The search looks for the biaxial strain in the (001) plane that brings the strain normal to the plane of Cs2TeCl6 (Fm-3m) to 1.0 % within 0.2 %, using PBEsol calculations in the unnamed code. Calculations can be run at -2, -1, +1 and +2 % and at no other settings.

Run 1 at -2 %: 1.7 %.

It is known that a crystal that is stretched in a plane usually gets thinner across it. As the value so far is too high, +1 % is chosen next and yields -0.9 %.

From a straight line through the last two results, the target lies near -1.2 %. At -1 %, the closest available setting, the result is 0.9 %.

With this result inside the tolerance, the search for 1.0 % is complete.